Calculations with MACE-MPA-0 in MACE 0.3.16 were used to find the biaxial strain in the (001) plane that brings the volume per atom of NbW3 (Cmmm) to 16.0 Å³ within 0.1 Å³. The computed settings are restricted to -3, -1.5, 0, +1.5 and +3 %.

The first run, at 0 %, gives 16.5 Å³. Because stretching a crystal usually gives it more volume and the present value is too high, setting -3 % was taken next. It gave 16.0 Å³. This value lies within the tolerance of the target, and the search stops here.